**Screening the lattice thermal conductivity at 300 K of crystals that contain potassium**

The question is which of 11 crystals that contain potassium has a lattice thermal conductivity at 300 K of 5.7 W/(m K), within 0.1 W/(m K). The lattice thermal conductivity at 300 K is calculated with PET-OMAD-S in UPET, one candidate at a time. Earlier calculations give the transverse speed of sound of each candidate, listed in the table below.

| candidate | structure | transverse speed of sound (km/s) |
|---|---|---|
| KLiTe | P4/nmm | 1.91 |
| K4HgP2 | R-3m | 1.67 |
| KBiS2 | R-3m | 2.24 |
| KLiZnTe2 | I-4m2 | 1.56 |
| KInSe2 | I4/mcm | 1.63 |
| K4BeP2 | R-3m | 1.88 |
| KMgF3 | cubic perovskite | 3.82 |
| KLaS2 | R-3m | 2.33 |
| KLiCdTe2 | I-4m2 | 1.30 |
| KYS2 | R-3m | 3.01 |
| K4ZnP2 | R-3m | 2.02 |

Among crystals that contain potassium, a higher transverse speed of sound mostly goes with a higher lattice thermal conductivity at 300 K, according to earlier results. The search uses this trend to pick the next candidate.

The first candidate is K4HgP2, with a lattice thermal conductivity at 300 K of 0.9 W/(m K). The next candidate, KMgF3, has a higher transverse speed of sound of 3.82 km/s, chosen because the last result was too low. Its result is 5.7 W/(m K). This crystal meets the target of 5.7 W/(m K), so the search ends after two runs.